**The share of Cl replaced by Br required for a chosen formation energy in VCrCl6 (single layer)**

At which share of Cl replaced by Br does the formation energy of VCrCl6 (single layer) come to -0.97 eV/atom, to within 0.01 eV/atom? We answer this question with PBEsol calculations in VASP. Runs may be carried out at 0, 50, 83.3 and 100 %, and at no other settings.

Starting at 50 %, we obtain -1.09 eV/atom.

This value is too low. One run alone cannot show which way to go, so we next calculate at 83.3 %, with the result -1.01 eV/atom.

A linear estimate from the last two results places the target near 100 %. We therefore run at 100 %, the nearest setting available, and obtain -0.97 eV/atom.

This lies within the tolerance of the target, and the search ends here after three runs.